# Films that contain oxygen: locating a crystal with a chosen ionisation energy

We look among 11 films that contain oxygen for one with an ionisation energy of 7.7 eV, within 0.2 eV. The ionisation energy is calculated for one candidate at a time, with r2SCAN in VASP 6.6.1.

For each candidate, the mean nearest-neighbour distance is known from earlier calculations. The values are as follows.

```
candidate,crystal structure,film,mean nearest-neighbour distance (Å)
TiGeO4(001),P2_1/c,9.8 Å,1.8420
Li5AlO4(010),Pmmn,6.4 Å,1.8087
Cs2O(11-20),R-3m,4.1 Å,2.6519
TiO2(010),Pbcn,5.6 Å,1.8348
HfMoN2O2(001),C2/m,13.0 Å,1.8788
HfO2(110),I4_1/amd,4.2 Å,1.9499
LiBO2(010),P2_1/c,4.4 Å,1.3987
MgSiO3(001),C2/c,4.9 Å,1.6896
In2O3(010),Pbcn,5.5 Å,2.0843
BaO(001),rock salt,13.7 Å,2.6572
NaNO2(010),Imm2,13.5 Å,1.5407
```

Earlier results for films that contain oxygen show that a larger mean nearest-neighbour distance mostly goes with a lower ionisation energy. This guides the choice.

We start with HfMoN2O2(001). It gives 7.3 eV. Since the value is too low, we try TiO2(010). Its mean nearest-neighbour distance of 1.8348 Å is smaller. The result is 7.7 eV. This is the crystal sought. In total, two runs were made.